### Which of the crystals that contain silicon has the target effective electron mass?

We look for a crystal with an effective electron mass of 0.21 mₑ, give or take 0.01 mₑ, among 8 crystals that contain silicon. The effective electron mass is computed for one candidate after another, with GLLB-SC in GPAW. All calculations start from structures relaxed with PBE. Below is the band gap of each candidate, as found in earlier calculations.

| candidate | structure | band gap (eV) |
|---|---|---|
| Si9SnC2 | P3 | 1.1 |
| TiSi3O8 | Immm | 4.0 |
| Si21Ge2Sn | Cmm2 | 0.6 |
| SiSnC2 | P6_3mc | 2.1 |
| Si3Ge3N8 | R3 | 4.5 |
| Si2PbN4 | Cc | 1.7 |
| SiO2 | P3_221 | 9.7 |
| Si3SnO8 | Cmmm | 5.7 |

Past results for crystals that contain silicon point the way: a larger band gap has mostly come with a larger effective electron mass, and the choice follows from that. To start, we calculate TiSi3O8 and get 1.84 mₑ. The value lies above the target, and Si21Ge2Sn, whose band gap of 0.6 eV is smaller, is tried next. The result is 0.21 mₑ. So this is the one, and no further candidates need checking.